For BaTi2PbO6 (Amm2), the pressure that gives an effective electron mass of 0.65 mₑ, within 0.01 mₑ, is sought with PBEsol calculations in GPAW. The search is limited to runs at 0, 3, 6 and 9 GPa.

At 0 GPa, the result is 0.75 mₑ. The first run used the extreme setting and gave a value that is too high, so only settings on one side remain. The next is 6 GPa, which gives 0.65 mₑ. The result lies within tolerance, and the search is complete after two runs.